The aim of this search is a density of 6.0 g/cm³ within 0.2 g/cm³ among 11 crystals that contain copper. The density of each candidate was calculated individually with PBEsol in SIESTA 5.4.2.

The following table lists the mean atomic mass of each candidate, which was known before the search.

```
candidate       structure  mean atomic mass (u)
Cs2CuO2            I4/mmm                 72.27
AlCu3          Cu3Au type                 54.41
La4Cu2AgHgSb8       I-42m                122.83
NbAlCuAg             P4mm                 72.83
MgCu4Sn             F-43m                 66.20
Ba2Cu2AsP           P-6m2                 84.61
Mg3Cu5               C222                 48.83
CuMo               P4/nmm                 79.75
NiCu4Au3Sn4          Amm2                114.89
Ca2CuO3              Immm                 31.95
SrCu2As2           I4/mmm                 72.91
```

To choose among the candidates, I relied on earlier results for crystals that contain copper: in these, the density is mostly higher where the mean atomic mass is higher.

Starting with CuMo, I obtain 9.7 g/cm³.

Because this is too high, I picked Ca2CuO3 next, with a lower mean atomic mass (31.95 u). The calculation yields 4.3 g/cm³.

From a linear estimate based on the last two results, the target corresponds to a mean atomic mass near 47.00 u. The closest remaining candidate is Mg3Cu5, with 48.83 u. Its result is 5.9 g/cm³.

The search therefore ends here, with this crystal as the one sought.